At which biaxial strain in the (10-10) plane does the band gap of AlB4N5 (R3m) reach 0.73 eV, within 0.04 eV? I answer this question with GFN1-xTB calculations in tblite. I can only run the calculation at the following settings: -2, -1, 0, +1 and +2 %.

I start with a run at 0 % and obtain 1.05 eV. That is too high, and a single run does not tell me which way to go, so I make a second run at -1 %. It gives 1.22 eV. A straight line through the last two runs reaches the target at about +1.9 %. The nearest setting available is +2 %, which gives 0.61 eV. From the last two runs, a straight line suggests about +1.4 %. I take +1 %, the nearest available setting, which gives 0.83 eV. I have to stop here without a setting that works. The target, 0.73 eV, falls between the results for +1 % and +2 %, and these are adjacent settings. The nearer result belongs to +1 % (0.83 eV). Linear interpolation gives about +1.5 % for the target.